**A crystal with the wanted minimum direct gap among crystals of space group F-43m**

Here is how I searched 15 crystals of space group F-43m for a minimum direct gap of 0.8 eV, within 0.1 eV. The runs used LDA in VASP, one candidate at a time.

The table lists the formation energy of every candidate. These values come from earlier calculations.

\begin{tabular}{lr}
\hline
candidate & formation energy (eV/atom) \\
\hline
CaLiHfNbO6 & -3.22 \\
SrCaZrHfO6 & -3.64 \\
BaSrZrHfO6 & -3.73 \\
BaNaZrNbO6 & -3.27 \\
BaNaZrBiO6 & -2.55 \\
BaSrTiSnO6 & -3.08 \\
SrLiZrNbO6 & -3.16 \\
MgZrInIr & -0.55 \\
SrZrHfPbO6 & -3.28 \\
NaCaHfNbO6 & -3.26 \\
RbCaHfNbO6 & -3.28 \\
MgZrAlIr & -0.68 \\
KCaHfNbO6 & -3.31 \\
Be5Pt & -0.49 \\
Sc4GaCuO8 & -3.18 \\
\hline
\end{tabular}

Among crystals of space group F-43m, a higher formation energy mostly goes with a smaller minimum direct gap. That guides the choice here.

BaSrTiSnO6 came first, with a result of 3.2 eV. The value was too high, so the next candidate needed a higher formation energy. Be5Pt has -0.49 eV/atom. Its result was 0.8 eV. That matches 0.8 eV within the tolerance. This is the one. It took two runs.